The question was which pressure brings the lattice parameter c of NbB2 (P6/mmm) to 3.2721 Å, give or take 0.0020 Å. I answered it with PBEsol runs in VASP 6.6.1. We can only run it at 0, 2, 4, 6 and 8 GPa.

The starting point was 0 GPa, which gave 3.2890 Å.
The value is too high. From physics, pressure usually shortens the lattice parameters. So the next run uses 4 GPa. The result is 3.2725 Å.
This lies within the tolerance of the target. The search took two runs.